**Finding the biaxial strain in the (0001) plane at which HgZnTe2 (R3m) has the required mean nearest-neighbour distance**

rev-vdW-DF2 calculations in CP2K 2026.2 are used to find at which biaxial strain in the (0001) plane the mean nearest-neighbour distance of HgZnTe2 (R3m) equals 2.741 Å, within 0.001 Å. The accessible settings are limited to 0, +1, +2 and +3 %, and no intermediate values can be run.

At 0 %, the first run gives 2.735 Å.

It is known that stretching a crystal usually moves its atoms apart. With the current value too low, the search moves to +1 %, and the run returns 2.741 Å.

The search is complete, since this value is within the tolerance.